At what strain along [010] under uniaxial stress does TaGa (Cmmm) reach a volume per atom of 16.68 Å³, within 0.02 Å³? I addressed this with a series of PBE calculations in GPAW 26.7.0. Calculations can be carried out only at the following settings: -3, -1.5, 0, +1.5 and +3 %.

The first run, at 0 %, gave 16.82 Å³. It is known that stretching a crystal usually gives it more volume. As my value so far was too high, I moved to -3 %, where the calculation gave 16.68 Å³. The result agrees with the target within the tolerance, and the search was complete after two runs.